We search for the pressure that brings the mean nearest-neighbour distance of LaMoP3 (Ama2) to 2.4527 Å within 0.0009 Å, using PBEsol in SIESTA. We can run calculations only at 0, 1, 2 and 4 GPa.

We start at 0 GPa and obtain 2.4511 Å. Because the first run sits at an end of the range and falls short, the search continues on the one remaining side. Setting 2 GPa follows and yields 2.4592 Å. The target lies between the results at 0 GPa and 2 GPa, so the next run uses 1 GPa, between them. It gives 2.4533 Å. That result meets the tolerance, and the search ends after three runs. Interpolating the results gives about 0.73 GPa for exactly 2.4527 Å.